We searched for the pressure that brings the lattice parameter a of Ba2TaBiO6 (P4/mmm) to 4.273 Å within 0.003 Å, calculating each setting with PBEsol in ABINIT 10.8.3. Calculations are available only at 0, 2.5, 5 and 7.5 GPa, so the answer is limited to these settings.

At 2.5 GPa, the starting point, the result is 4.248 Å.

The value so far is too low, and since pressure usually shortens the lattice parameters, the next run moved to 0 GPa, which gave 4.272 Å. This lies within the tolerance around the target of 4.273 Å, so the search ends after two runs.